Using WC in Elk 10.4.9, we searched for the biaxial strain in the (111) plane at which LiZnN (half-Heusler) has a minimum direct gap of 0.537 eV, within 0.010 eV. Structural relaxation had been done with PBEsol before these calculations. Only -1.5, 0, +1.5 and +3 % are available as settings for the runs.

A first calculation at 0 % yields 0.664 eV. The value is too high, and one run does not show which way to go. A run at +1.5 % gives 0.539 eV. This lies within the tolerance, which ends the search after two runs.